## Zr3Si3N8 (C2): lattice parameter a against pressure

Runs with PBEsol in Quantum ESPRESSO are used to find the pressure at which Zr3Si3N8 (C2) reaches a lattice parameter a of 9.16 Å. A deviation of up to 0.02 Å is accepted. The runs are limited to 0, 4, 8 and 12 GPa.

The search begins with a run at 0 GPa, which gives 9.28 Å. So far the result is too high. Since pressure usually shortens the lattice parameters, the next run uses 4 GPa. The result is 9.19 Å. Not far enough yet. Continuing in the same direction to 8 GPa gives 9.11 Å. The target of 9.16 Å lies between the results for 4 GPa and 8 GPa. Neither result is within the tolerance. The closer one is 4 GPa, with 9.19 Å. A straight line between the two results reaches the target at about 5.5 GPa.